Goal: among 13 films that contain cobalt, one with a net spin moment per atom of 0.322 μB, within 0.060 μB. Candidates run one by one with PBEsol in GPAW.

Earlier calculations give the density of states near the Fermi level of each candidate:

```
candidate          crystal structure                     film  DOS within 0.2 eV of the Fermi level (states/eV per atom)
Co3Ni2Ru(110)                   Pmmm                    8.1 Å                                                       1.46
CoSb2O6(100)                P4_2/mnm                    9.3 Å                                                       0.25
CoCu3(110)                    P4/mmm                    3.5 Å                                                       0.67
MnCoNiPt(110)                   Pmm2                    8.5 Å                                                       1.14
MnFeCo2B4(010)                     –   8 Å, Mn at the surface                                                       0.68
CoPd(11-20)                  WC type                    6.6 Å                                                       1.31
Fe3Co(010)                      Immm                    7.9 Å                                                       0.74
CoCu(001)                       Pmmn                   15.0 Å                                                       0.91
FeCo2Pd2(001)                   C2/m                   10.4 Å                                                       0.95
CoNiCu(100)                        –  12 Å, Co at the surface                                                       1.11
Mn2Co2SiGe(11-20)              P-6m2                    6.0 Å                                                       0.95
FeCo4(001)                      C2/m                   10.5 Å                                                       1.06
Co2Cu3(001)                     Immm                    6.1 Å                                                       0.84
```

Among films that contain cobalt, a higher density of states near the Fermi level has mostly gone with a larger net spin moment per atom in earlier results. The choice follows this.

Start with CoNiCu(100). Its net spin moment per atom is 0.742 μB. This is too high, so a crystal with a lower density of states near the Fermi level is taken next: Co2Cu3(001), whose density of states near the Fermi level is 0.84 states/eV per atom. It gives 0.636 μB. The result is too high, so MnFeCo2B4(010) follows, its density of states near the Fermi level lower at 0.68 states/eV per atom. Result 0.468 μB. By a straight line through the last two points, the target lies near 0.54 states/eV per atom in density of states near the Fermi level. CoCu3(110) (0.67 states/eV per atom) is nearest and gives 0.457 μB. To bring the result down, CoSb2O6(100) was tried, having a lower density of states near the Fermi level of 0.25 states/eV per atom. It gives 0.344 μB. This is the crystal sought, found after five runs.